This section describes a search for the strain along [110] under uniaxial stress at which the calculated volume per atom of K2HgO2 (I4/mmm) equals 21.27 Å³ within 0.01 Å³. All runs used PBE+SOC as implemented in SIESTA 5.4.2. Runs are available at -1, -0.5, 0, +0.5 and +1 % and at no other settings.

Starting at 0 %, we obtain 21.13 Å³. The value obtained so far is too low. Since stretching a crystal usually gives it more volume, the next run was made at +0.5 %, which gives 21.20 Å³. A linear estimate based on the last two points places the target near +1.00 %. We therefore ran at +1 %, the closest setting available, and obtained 21.27 Å³. As this falls within the tolerance, the search stops, having taken three runs in total.